Calculations with HSE06@PBE in GPAW are used to find the strain along [001] under uniaxial stress that brings the band gap of W2TeO9 (Cmmm) to 2.328 eV within 0.006 eV. The crystal structures used here had previously been relaxed with PBEsol. Only the following settings can be evaluated: -3.6, -2.4, -1.2 and 0 %.

A first calculation at 0 % yields 2.277 eV. The first run used the setting at one end of the available range, and its result was too low. Only settings on one side therefore remain, and the next run uses -1.2 %. It gives 2.309 eV. A linear estimate from the last two runs places the target near -1.9 %. The run is therefore made at -2.4 %, the closest available setting, and gives 2.340 eV. The target of 2.328 eV lies between the results for the neighbouring settings -2.4 % and -1.2 %, but neither result is within the tolerance. The closest is -2.4 %, with 2.340 eV. A straight line between the two results reaches the target at about -1.9 %.